Using PBE in Quantum ESPRESSO, we determine at which biaxial strain in its plane the ionisation energy of MoS2 (single layer) comes to 5.73 eV, within 0.01 eV. The data set covers the settings 0, +1.2, +2.4 and +3.6 % and no others.

At 0 %, the starting point, the result is 5.94 eV. The search began at one boundary of the settings, where the value proved too high. Moving to the only side left, it tries +2.4 % and finds 5.77 eV. Going on in the same direction, the next calculation is at +3.6 %. It gives 5.71 eV. No available setting meets the target. Of the neighbouring settings +2.4 % and +3.6 %, whose results bracket 5.73 eV, neither is close enough, and +3.6 % comes nearest with 5.71 eV. Linear interpolation between them puts the target at about +3.2 %.